## Finding the biaxial strain in the (111) plane that sets the density of ZrCu (CsCl type)

We ask at which biaxial strain in the (111) plane the density of ZrCu (CsCl type) reaches 7.32 g/cm³, within 0.01 g/cm³. PET-MAD-S 1.6 calculations in UPET answer this. Calculations are available only at -1, 0, +1 and +2 %.

Run one uses +1 % and gives 7.39 g/cm³. The current result is too high. It is known that stretching a crystal usually lowers its density. The search therefore moves to +2 %, which gives 7.32 g/cm³. The result lies within the tolerance. The search ends after two runs.